Which of 9 crystals that contain oxygen has a minimum direct gap of 2.759 eV, within 0.100 eV? The minimum direct gap is calculated with PBE+D3(BJ) in VASP 6.6.1, one candidate at a time. The geometries used here had been relaxed with LDA. Each candidate is listed below with its mean atomic mass, which is already known.

```json
[
  {"candidate": "Na2H2SeO", "structure": "Pm", "mean atomic mass (u)": 24},
  {"candidate": "Na2SO4", "structure": "Fddd", "mean atomic mass (u)": 20},
  {"candidate": "CaZnO2", "structure": "P-4m2", "mean atomic mass (u)": 34},
  {"candidate": "Mg2ZnCdO4", "structure": "P3m1", "mean atomic mass (u)": 36},
  {"candidate": "MgZn3O4", "structure": "C2/m", "mean atomic mass (u)": 36},
  {"candidate": "Al2O3", "structure": "C2/m", "mean atomic mass (u)": 20},
  {"candidate": "KNO3", "structure": "Pnma", "mean atomic mass (u)": 20},
  {"candidate": "CsKO", "structure": "half-Heusler", "mean atomic mass (u)": 63},
  {"candidate": "MgSiO3", "structure": "R-3", "mean atomic mass (u)": 20}
]
```

Among crystals that contain oxygen, those with a higher mean atomic mass have mostly had a smaller minimum direct gap in earlier results, and the search uses this as a guide.

The calculation for MgSiO3, chosen first, gives a minimum direct gap of 6.621 eV. The result is too high. The next candidate, Mg2ZnCdO4, has a higher mean atomic mass (36 u) and gives 1.064 eV. Linear estimation from the last two results places the target near a mean atomic mass of 31 u. The closest remaining candidate is CaZnO2, at 34 u, which gives 2.076 eV. Too low. Moving to a lower mean atomic mass, the next candidate is Na2H2SeO (24 u), with a result of 2.745 eV. This lies inside the tolerance, which identifies this crystal as the one sought.